The task is to find the biaxial strain in its plane at which Mo4Se7S (single layer) has an effective hole mass of 0.608 mₑ, to within 0.004 mₑ, using calculations with PBEsol in VASP. Keep in mind that runs are available only at -1, 0, +1 and +2 %, so the answer has to be one of these values.

As a starting point we take −1 %, and the result is 0.670 mₑ. Since the first run already sat at an end of the range and came out too high, the search can only move the other way. 0 % gives 0.636 mₑ. A linear estimate from the last two runs puts the target at roughly +0.8 %. The nearest setting available is +1 %, which gives 0.609 mₑ. This result is within the tolerance, which completes the search.